At which pressure does the mean nearest-neighbour distance of Cr3Si (Pm-3n) reach 2.300 Å, within 0.002 Å? Calculations with PBE in CP2K are used to answer this question. Calculations are available only at the following settings: 0, 4, 8 and 16 GPa.

Starting at 0 GPa gives a value of 2.324 Å. It is well established that pressure usually brings the atoms closer together. As the current result was too high, the setting 8 GPa was the sensible next choice, and it returned 2.300 Å. With this result inside the tolerance, the search is complete after two runs.